The aim is to find the biaxial strain in its plane at which AlGa5Se6 (single layer) has a mean nearest-neighbour distance of 2.465 Å, to within 0.001 Å. Calculations were carried out with PBE in GPAW 26.7.0. Results can be obtained at -1.5, -0.75, 0, +0.75 and +1.5 %, but not at intermediate or further settings.

At 0 %, the initial calculation yields 2.477 Å. The result up to this point is too high. Given that stretching a crystal usually moves its atoms apart, the setting −1.5 % is taken next, and it gives 2.465 Å. The result is within the tolerance, so no further runs are needed. The search required two runs in total.